The question here is at which biaxial strain in the (100) plane the volume per atom of Co2P (Pnma) reaches 10.243 Å³, within 0.020 Å³. Calculations with PBEsol in VASP are used to answer it. Calculations are available only at the following settings: -1.2, 0, +1.2 and +2.4 %.

A first calculation at +2.4 % yields 10.342 Å³. With the result too high, we can rely on a simple physical fact: stretching a crystal usually gives it more volume. The setting that this suggests next is +1.2 %, and it gives 10.291 Å³.

Drawing a straight line through the two most recent results, the target lies at roughly +0.1 %. At the nearest setting, 0 %, the result is 10.216 Å³. The two neighbouring settings 0 % and +1.2 % bracket the target of 10.243 Å³, and neither comes within the tolerance. The nearer result belongs to 0 % and equals 10.216 Å³. Drawing a straight line between the two results suggests that the target would be reached at about +0.4 %.